**Locating a prescribed longitudinal speed of sound within crystals of space group P4/nmm**

There are 15 crystals of space group P4/nmm to choose from. We look for one with a longitudinal speed of sound of 4.188 km/s, within 0.200 km/s, calculating one candidate at a time with PET-OMAD-S in UPET. The mean nearest-neighbour distance of each candidate has been calculated before. The table that follows reports these results.

```
candidate  mean nearest-neighbour distance (Å)
CaZnAsF                                  2.441
NaMgBi                                   3.053
CrWO6                                    1.742
RbMgBi                                   3.242
NaMgSb                                   2.976
TiMo2N                                   2.194
KMgSb                                    3.134
YInN2                                    2.274
TaNbN                                    2.197
NaBe2Ge2                                 2.453
Cu2Sb                                    2.566
BaAgTeF                                  2.756
CsMgBi                                   3.276
VRuN                                     2.008
KMgBi                                    3.204
```

Among crystals of space group P4/nmm, a larger mean nearest-neighbour distance has in earlier results mostly gone together with a lower longitudinal speed of sound. The search draws on this tendency.

The first candidate is NaMgSb. Its longitudinal speed of sound comes out as 3.697 km/s. This is too low, so a crystal with a smaller mean nearest-neighbour distance comes next. It is BaAgTeF, with a mean nearest-neighbour distance of 2.756 Å, and it gives 3.109 km/s. For BaAgTeF, the value moved the wrong way. So the mean nearest-neighbour distance does not decide the matter alone. The search proceeds. Since the value is too low, the next candidate should have a smaller mean nearest-neighbour distance. For CaZnAsF (2.441 Å), the result is 4.682 km/s. The straight line through the previous two results points to a mean nearest-neighbour distance of about 2.540 Å. The nearest candidate left is Cu2Sb, whose mean nearest-neighbour distance is 2.566 Å. The result is 4.077 km/s. This meets the target of 4.188 km/s within the tolerance. The crystal sought has been found after four runs.